The goal is to find, among 10 crystals of space group R-3m, a crystal with a density of states near the Fermi level of 0.30 states/eV per atom. A deviation of 0.04 states/eV per atom is accepted. The density of states near the Fermi level of each candidate is computed separately with PBEsol in GPAW. Before these calculations, all structures had been relaxed with LDA. The known mean atomic mass of each candidate is given in the following table.

```json
[
  {"candidate": "MnNi", "mean atomic mass (u)": 56.8},
  {"candidate": "TiMo", "mean atomic mass (u)": 71.9},
  {"candidate": "NbRuN2", "mean atomic mass (u)": 55.5},
  {"candidate": "Ti2CN", "mean atomic mass (u)": 30.4},
  {"candidate": "Mo2N", "mean atomic mass (u)": 68.6},
  {"candidate": "ScBN2", "mean atomic mass (u)": 20.9},
  {"candidate": "Si2CN", "mean atomic mass (u)": 20.5},
  {"candidate": "Fe3Rh", "mean atomic mass (u)": 67.6},
  {"candidate": "W2N", "mean atomic mass (u)": 127.2},
  {"candidate": "NbCrN2", "mean atomic mass (u)": 43.2}
]
```

Among crystals of space group R-3m, a higher mean atomic mass mostly goes with a higher density of states near the Fermi level. The search uses this rule to choose the next candidate.

Candidate one is Fe3Rh. Its calculated density of states near the Fermi level is 0.91 states/eV per atom.

Too high, so we move to a lower mean atomic mass. The candidate is Ti2CN, at 30.4 u. The calculation yields 0.32 states/eV per atom.

The tolerance is met by this crystal. The search took two runs in total.